For MgZn2CdS4 (I-42m), which biaxial strain in the (001) plane brings the mean nearest-neighbour distance to 2.3899 Å, give or take 0.0007 Å? We find out by running r2SCAN in VASP 6.6.1. In this set of calculations, runs are possible at 0, +0.75, +1.5 and +2.25 % and nowhere in between.

We start at 0 % and get 2.3849 Å. So far the result is too low. We know that stretching a crystal usually moves its atoms apart. That points us to +0.75 %, and this run gives 2.3896 Å. That meets the target, so we stop after two runs.